The lattice parameter c of ZrO2 (P4_2/nmc) should come to 5.1807 Å, within 0.0040 Å. Runs with PET-OMAD-S in UPET search for the pressure that gives it. Runs are possible only at 0, 1.5, 3 and 6 GPa.

The first run, at 3 GPa, gives 5.1397 Å. The value so far is too low. Since pressure usually shortens the lattice parameters, the next run uses 0 GPa, which gives 5.1802 Å. With this result inside the tolerance, the search is complete.